For GeSe (rock salt), the aim is to find the pressure at which the mean nearest-neighbour distance comes to 2.8324 Å within 0.0040 Å. Calculations with PW91, carried out in VASP, settle the matter. At our disposal are runs at the settings 0, 1.5, 3, 4.5 and 6 GPa and at no others, and it is within this set that the answer has to be found.

At 1.5 GPa, the starting point, the result is 2.8112 Å.

It is known that pressure usually brings the atoms closer together. With the current value too low, this fixes the side on which the search must continue, and the run with 0 GPa returned 2.8345 Å.

That is close enough to 2.8324 Å, so no further run is needed.

Interpolating between the runs, one would reach exactly 2.8324 Å at about 0.14 GPa.